r2SCAN calculations in VASP are run on 8 crystals of space group P2_13, one at a time, until one shows a band gap of 4.9 eV within 0.2 eV. Before these calculations, the structures were relaxed with PBEsol.

Known values of mean atomic mass for all candidates:

```
candidate,mean atomic mass (u)
FeGe,64
CoGe,66
GaPd,88
NaIO3,40
NaBrO3,30
AlPt,111
FeSi,42
NaClO3,21
```

Earlier results for crystals of space group P2_13 show that those with a higher mean atomic mass mostly have a smaller band gap. This guides the choice.

The search starts with AlPt, which yields 0.0 eV. The value is too low. Moving to a lower mean atomic mass, we take CoGe, whose mean atomic mass is 66 u, and obtain 0.0 eV. The result lies below the target. A crystal with a lower mean atomic mass comes next, NaClO3 (21 u), and gives 6.2 eV. A straight line through the two latest results reaches the target at a mean atomic mass near 30 u. NaBrO3 has the closest mean atomic mass of the remaining crystals, 30 u, and yields 4.9 eV. The result meets the target, so this crystal ends the search.